For ZnCd2PbSe4 (P3m1), the pressure giving a density of 6.08 g/cm³ within 0.03 g/cm³ is searched for, using PET-OMAD-S as implemented in UPET 0.3.1. The settings considered here are restricted to 0, 1.5, 3, 4.5 and 6 GPa.

The search is begun at 0 GPa, where 5.88 g/cm³ is found. It is known that pressure raises the density. With the current value too low, the calculation was therefore repeated at 3 GPa, which yielded 6.24 g/cm³. A straight line through the last two runs reaches the target at about 1.7 GPa. The nearest available setting, 1.5 GPa, gives 6.07 g/cm³. This lies within the tolerance, and the search was concluded after three runs.